For Sc2GeO5 (C2/c) I look for the share of Sc replaced by Ga that brings the formation energy to −3.02 eV/atom within 0.06 eV/atom. The runs are MACE-MPA-0 calculations done in MACE. Only the settings 0, 33.3, 41.7, 91.7 and 100 % are open to calculation.

The run at 33.3 % comes first and gives −2.64 eV/atom. Too high. To find the direction I need a second point, and at 91.7 % I obtain −1.99 eV/atom. The direction was wrong. At 0 %, on the opposite side, the result is −3.04 eV/atom. The result falls inside the tolerance, and I stop the search at this point.